The task is to find, among 11 crystals of space group P-43m, a crystal with an entropy at 298 K of 33.06 J/(K·mol of atoms), within 0.80 J/(K·mol of atoms). Each candidate is calculated in turn with PET-OMAD-S in UPET 0.3.1. Here is the volume per atom of each candidate, as found in earlier calculations.

<table>
<tr><th>candidate</th><th>volume per atom (Å³)</th></tr>
<tr><td>Zn3CdSe4</td><td>23.742</td></tr>
<tr><td>Zn4Se3O</td><td>19.258</td></tr>
<tr><td>Ga4SbN3</td><td>14.961</td></tr>
<tr><td>Mg4AgAu3Sb4</td><td>22.464</td></tr>
<tr><td>ZnCd3S4</td><td>23.247</td></tr>
<tr><td>Mg4AgPd3Sb4</td><td>20.978</td></tr>
<tr><td>Ga3InAs4</td><td>24.064</td></tr>
<tr><td>AlB3As4</td><td>15.894</td></tr>
<tr><td>ZnCd3Se4</td><td>26.599</td></tr>
<tr><td>Al4P3N</td><td>17.391</td></tr>
<tr><td>In4SbP3</td><td>27.504</td></tr>
</table>

Earlier results for crystals of space group P-43m show that those with a larger volume per atom mostly have a higher entropy at 298 K. We use this to guide the choice.

The first candidate is Mg4AgPd3Sb4, with an entropy at 298 K of 36.47 J/(K·mol of atoms). We need to come down, so we try a smaller volume per atom: Zn4Se3O at 19.258 Å³, which gives 33.20 J/(K·mol of atoms). This crystal is the one we were looking for, and the search stops here.